Which pressure gives ZrHfO4 (P-4m2) a volume per atom of 10.48 Å³, within 0.03 Å³, is the question here, and calculations with PET-OMAD-S in UPET settle it. Runs are available at 0, 3, 6, 9 and 12 GPa and at no other settings.

The first run, at 0 GPa, gives 10.98 Å³.

The search now has a value that is too high. Because pressure lowers the volume per atom, it turns to 6 GPa, and this run produces 10.64 Å³.

Drawing a straight line through the two latest results puts the target near 8.8 GPa. At 9 GPa, the closest setting on offer, the result is 10.49 Å³.

This meets the target of 10.48 Å³ within the tolerance, so no further runs are needed.